This search covers 11 crystals of four elements. The target effective electron mass is 0.081 mₑ, within 0.020 mₑ. Candidates are calculated one after the other with PBE in PySCF. Before these calculations, the structures had been relaxed with PBEsol.

For each candidate, earlier calculations provide the band gap. These values are listed below.

```
candidate           band gap (eV)
YScInN3 (P3m1)              1.166
CsAg2ICl2 (P2_1/m)          2.300
BaZr2PbO6 (Pmm2)            3.354
CsPbBrCl2 (P4/mmm)          1.443
AlBSbP (P3m1)               0.707
Cs2GePbI6 (Fm-3m)           0.698
CdHg2PbSe4 (P3m1)           0.307
Cs2Pb2BrCl5 (Cmmm)          1.849
Si3GePb2C6 (P31m)           1.437
Ca2TiSnO6 (Pmm2)            2.736
LuScAl2O6 (Fm-3m)           1.774
```

For crystals of four elements, earlier results link band gap and effective electron mass. A larger band gap mostly comes with a larger effective electron mass. The choice below follows this.

YScInN3 is calculated first. The effective electron mass is 0.467 mₑ.

Too high. So the next candidate has a smaller band gap. This is CdHg2PbSe4, at 0.307 eV. Result: 0.091 mₑ.

This is the crystal we were looking for. No further candidate is needed.